Which of 8 single layers has an electron affinity of 1.752 eV, within 0.100 eV? We calculate the electron affinity one candidate at a time with rVV10 in VASP 6.6.1. We take the structures from an earlier relaxation with PBEsol. For each candidate, we already know the band gap from previous calculations. The table collects these values.

```
candidate  band gap (eV)
Bi4Se5S            0.817
AlN                2.725
AlB3N4             3.856
SnO2               2.684
In4Se5S            0.361
As4Se5S            0.724
Sb4Se5S            0.470
PtO2               1.719
```

We choose candidates using a trend from earlier results for single layers: where the band gap is larger, the electron affinity is mostly smaller. We begin with Bi4Se5S and obtain an electron affinity of 5.151 eV. This is too high, so we move to a crystal with a larger band gap: AlB3N4, with 3.856 eV. It gives 1.761 eV. AlB3N4 gives 1.761 eV and so meets the target of 1.752 eV.